Searching crystals that contain magnesium for a target volume per atom

Among 11 crystals that contain magnesium, we search for one with a volume per atom of 15.23 Å³ within 0.50 Å³. Candidates are computed one by one using SevenNet-0 in SevenNet.

The table below lists the known mean atomic mass of every candidate.

```
candidate          mean atomic mass (u)
Mg3AsP (Cmme)                      35.8
MgCu4Sn (F-43m)                    66.2
MgSnO2 (Pmmn)                      43.8
MgZnCd3Te5 (R3m)                  106.5
MgAs2O6 (P-42_1m)                  30.0
MgGe2O5 (P-1)                      31.2
Mg3Ni4Si3 (Pm)                     39.2
MgGeO3 (Cm)                        29.0
MgSeO4 (Cmcm)                      27.9
Mg2ZnO3 (Immm)                     27.0
MgZn3Se2S2 (Amm2)                  55.3
```

For crystals that contain magnesium, earlier results show that a higher mean atomic mass mostly goes with a larger volume per atom. This trend guides the choice of the next candidate.

The calculation for MgGe2O5 comes first and returns 10.54 Å³. A higher mean atomic mass is needed, and MgSnO2 (43.8 u) is calculated next, returning 14.94 Å³. With this, the crystal sought is found after two runs.